Aim: find which of 10 phosphorus-doped crystals that contain arsenic has a substitution energy of -0.65 eV, within 0.03 eV. The substitution energy is calculated with PET-OMAD-S in UPET 0.3.1, one candidate at a time. The candidates and their distance to the site's neighbours, as known from earlier calculations, are as follows.

| candidate | crystal structure | defect | mean distance to neighbours (Å) |
|---|---|---|---|
| WAsBr | – | P-doped, sheet, cell of 36 atoms | 2.42 |
| BaRu2As2 | I4/mmm | P-doped, cell of 25 atoms | 2.30 |
| Si3As4 | P-43m | P-doped, cell of 28 atoms | 2.29 |
| Cu4SbAs | P4mm | P-doped, cell of 24 atoms | 2.56 |
| Hf2SiAs3 | P-4m2 | P-doped, cell of 24 atoms | 2.64 |
| ZnSnAs2 | I-42d | P-doped, cell of 32 atoms | 2.46 |
| CaNi2As2 | I4/mmm | P-doped, cell of 25 atoms | 2.24 |
| CaMgAsBr | Pmm2 | P-doped, cell of 32 atoms | 2.58 |
| Al2Ga2BiAs3 | Pm | P-doped, cell of 32 atoms | 2.41 |
| In3Sb2As | P-3m1 | P-doped, cell of 24 atoms | 2.76 |

For phosphorus-doped crystals that contain arsenic, earlier results link distance to the site's neighbours and substitution energy. A larger distance to the site's neighbours mostly comes with a higher substitution energy. The choice below follows this. Run 1 is for P-doped CaMgAsBr. It gives -0.03 eV. The result is too high. Next is a crystal with a smaller distance to the site's neighbours: P-doped CaNi2As2, with 2.24 Å. It gives -0.66 eV. This crystal meets the target. The search is complete.